The question for Ti2NiMo3 (Cm) is at which pressure its mean nearest-neighbour distance reaches 2.6036 Å, within 0.0010 Å. We answer it with PBE calculations in CP2K 2026.2. We can run the calculations at 0, 1.5, 3 and 6 GPa and at no other settings.

First up is 3 GPa, giving 2.6153 Å. So far the result is too high. We know that pressure usually brings the atoms closer together, so that points to 6 GPa as the next setting. It gives 2.6040 Å. That is inside the tolerance, so the search stops here after two runs.